**Screening films that contain tellurium for a target electron affinity**

The question here is which of 10 films that contain tellurium has an electron affinity of 3.72 eV, to within 0.05 eV. I calculated the electron affinity of the candidates one after another with PBE, using SIESTA. The structures used here had been relaxed with PBEsol in advance. The band gap of every candidate is known from earlier calculations and is given in the following table.

\begin{tabular}{lrrr}
\hline
candidate & crystal structure & film & band gap (eV) \\
\hline
Pb3Te2Se(001) & Immm & 20.1 Å & 0.16 \\
HfGeTe4(110) & Cmc2\_1 & 3.8 Å & 1.18 \\
Zn5TeSe2S2(11-20) & R3m & 7.9 Å & 2.35 \\
AlCuTe2(11-20) & P3m1 & 6.4 Å & 0.23 \\
PdTeSe(11-20) & P3m1 & 3.9 Å & 0.19 \\
MgHg4Te5(100) & I-4m2 & 4.6 Å & 1.75 \\
Cd5TeSeS3(11-20) & R3m & 4.2 Å & 2.35 \\
MnZnTe2(11-20) & R3m & 8.7 Å & 0.40 \\
IrSbTe(100) & Pca2\_1 & 12.8 Å & 0.20 \\
KMo3Te3(0001) & P6\_3/m & 9.1 Å & 0.21 \\
\hline
\end{tabular}

For films that contain tellurium, previous results indicate that the electron affinity is mostly smaller when the band gap is larger. This guided my selection. The first candidate was KMo3Te3(0001), for which I obtained an electron affinity of 3.97 eV. That is too high. Moving to a larger band gap, I calculated AlCuTe2(11-20), whose band gap is 0.23 eV, and found 4.81 eV. With AlCuTe2(11-20), the value went the wrong way, despite the rule of thumb. I conclude that the band gap is not all that counts, and I continued with the remaining candidates. With the result too high, I selected Zn5TeSe2S2(11-20), which has a larger band gap of 2.35 eV. It yielded 3.10 eV. Drawing a straight line through the two most recent points, I expect the target at a band gap of roughly 1.58 eV. I therefore calculated MgHg4Te5(100), whose band gap of 1.75 eV is the closest left, and obtained 3.44 eV. A linear estimate from the last two results places the target near a band gap of 1.26 eV. The nearest remaining candidate is HfGeTe4(110), with 1.18 eV, which gave 3.74 eV. This matches the target of 3.72 eV within the tolerance, so the search ended here after five runs.